## Finding the right mean nearest-neighbour distance among crystals that contain indium

The task: among 11 crystals that contain indium, find one whose mean nearest-neighbour distance is 2.29 Å, within 0.04 Å. We run LAK in VASP 6.6.1 for one crystal at a time. We do not need to calculate the mean atomic mass. It is known for all candidates:

| candidate | structure | mean atomic mass (u) |
|---|---|---|
| Ga2In2SbAs2P | Pm | 83.96 |
| GaIn2BN4 | Pm | 45.78 |
| ScInN2 | R-3m | 46.95 |
| AlInBi2 | P-4m2 | 139.94 |
| Al2GaInO6 | R3 | 33.45 |
| GaInAs2 | P-4m2 | 83.60 |
| InAuPd3Sn | P3m1 | 124.96 |
| AlInSbP | P3m1 | 73.63 |
| Sc2Hf2InN5 | R-3m | 63.17 |
| Ga2In3As5 | I-4m2 | 85.85 |
| Al3InAs4 | P-43m | 61.93 |

Earlier results for crystals that contain indium link the two properties: a higher mean atomic mass mostly comes with a larger mean nearest-neighbour distance. This holds for crystals that contain indium, and we use it to guide the choice.

We start with GaIn2BN4. The result is 1.83 Å. The result is too low. We move to a higher mean atomic mass and take Ga2In3As5 (85.85 u). It gives 2.60 Å. Using a straight line through the last two results, we aim for a mean atomic mass near 69.72 u. The best match left is AlInSbP, at 73.63 u. It gives 2.52 Å. Too high. The next candidate should have a lower mean atomic mass. We choose ScInN2, whose mean atomic mass is 46.95 u, and get 2.29 Å. So the search ends here, after four runs. This is the crystal we wanted.